A search for density of states near the Fermi level among crystals of space group I4_1/amd

Target: a density of states near the Fermi level of 0.503 states/eV per atom, within 0.010 states/eV per atom. Candidates: 12 crystals of space group I4_1/amd. Method: r2SCAN in GPAW, one calculation per candidate.

The table below shows each candidate's mean nearest-neighbour distance, as found in earlier calculations.

```
candidate  mean nearest-neighbour distance (Å)
SrSi2                                   2.6148
Sn                                      3.0348
SbO2                                    2.1257
Al                                      2.7035
Ge                                      2.6547
Pb                                      3.2071
NbO2                                    2.0016
Sb                                      3.1228
Bi                                      3.2660
InAgSe2                                 2.7543
In                                      3.0629
Si                                      2.4838
```

In earlier results for crystals of space group I4_1/amd, a higher density of states near the Fermi level mostly came with a larger mean nearest-neighbour distance, so the mean nearest-neighbour distance serves as a guide. Candidate one is InAgSe2, and it gives 0.221 states/eV per atom. Below target. Next is Bi, chosen for its larger mean nearest-neighbour distance (3.2660 Å), and it gives 0.528 states/eV per atom. A straight line through the last two results puts the target at a mean nearest-neighbour distance of about 3.2243 Å. Of the crystals left, Pb comes nearest, at 3.2071 Å, and gives 0.553 states/eV per atom. Contrary to the rule of thumb, Pb moved the result away from the target. Other factors besides mean nearest-neighbour distance are at work, so the search continues. The next candidate, Sn, has a smaller mean nearest-neighbour distance (3.0348 Å), as the last result was too high. It gives 0.444 states/eV per atom. Using a linear estimate, a mean nearest-neighbour distance of about 3.1281 Å should hit the target. The best match left is Sb, with 3.1228 Å, and its result is 0.500 states/eV per atom. This is the crystal we were looking for, found after five runs.